The target is a minimum direct gap of 0.621 eV, within 0.100 eV. The candidates are 12 crystals of space group Amm2. Each is calculated in turn with r2SCAN in VASP.

From earlier calculations we have the following volumes per atom.

```
candidate    volume per atom (Å³)
Sr2HfPbO6                   14.51
Zr3HfS8                     20.67
Zr2HfSiO8                   10.75
SrTiO3                      11.99
Sc2Al3GaN6                   9.64
Zr3HfSe8                    24.02
AlGaIn2AsP3                 23.52
AlGa3Sb2P2                  24.40
Zr3SiO8                     10.88
La3ScO6                     15.69
KScHf2O6                    13.62
Zr3HfO8                     11.21
```

Earlier results for crystals of space group Amm2 show a pattern. Those with a larger volume per atom mostly have a smaller minimum direct gap. This guides the choice. First candidate: AlGaIn2AsP3, with a minimum direct gap of 1.151 eV. Too high. The next candidate needs a larger volume per atom. We take AlGa3Sb2P2, at 24.40 Å³. The result is 0.571 eV. This matches the target of 0.621 eV. The crystal sought is found after two runs.